### Adjusting biaxial strain in the (001) plane to reach a set mean nearest-neighbour distance for LuYGa2In4 (Pmm2)

The biaxial strain in the (001) plane is sought at which LuYGa2In4 (Pmm2) has a mean nearest-neighbour distance of 3.109 Å (tolerance 0.001 Å). Runs are done with PBEsol in VASP. Runs can only be made at the following settings: 0, +1, +2 and +3 %.

Starting at 0 %, the result is 3.086 Å. The result so far is too low, and stretching a crystal usually moves its atoms apart. On that basis the search continues with +1 %, which returns 3.097 Å. A straight line through the last two runs reaches the target at about +2.1 %. The nearest available setting, +2 %, gives 3.105 Å. The value moved toward the target without reaching it. A run further on, at +3 %, yields 3.109 Å. The search ends here, since the result is close enough to the target. Total: four runs.